### Finding the biaxial strain in the (0001) plane at which Li2HfMoO6 (R3) reaches a chosen mean nearest-neighbour distance

The aim here is to find the biaxial strain in the (0001) plane at which the mean nearest-neighbour distance of Li2HfMoO6 (R3) reaches 1.9461 Å, within 0.0010 Å. This is done with calculations using PBEsol in VASP 6.6.1. It should be kept in mind that runs are possible only at -1.6, -0.8, 0, +0.8 and +1.6 %.

The search starts at +1.6 %, where the result is 1.9510 Å. At this stage the value is too high. Since stretching a crystal usually moves its atoms apart, the search moved to +0.8 %, and the calculation there gave 1.9462 Å. This is within the tolerance of the target, so the search ends here.